**Finding the biaxial strain in the (001) plane that gives Si5SnC2 (Cm) a chosen density of states near the Fermi level**

The question here is at which biaxial strain in the (001) plane the density of states near the Fermi level of Si5SnC2 (Cm) reaches 0.160 states/eV per atom, within 0.007 states/eV per atom. We answer it with calculations using GFN1-xTB in tblite. Results can be looked up for the settings -1.5, 0, +1.5 and +3 %, but not for any intermediate setting.

The first run, at 0 %, gives 0.201 states/eV per atom. This value is too high. With only one run we cannot tell in which direction to move, so we try +1.5 % next and get 0.160 states/eV per atom. That is close enough to the target of 0.160 states/eV per atom, and the search ends after two runs.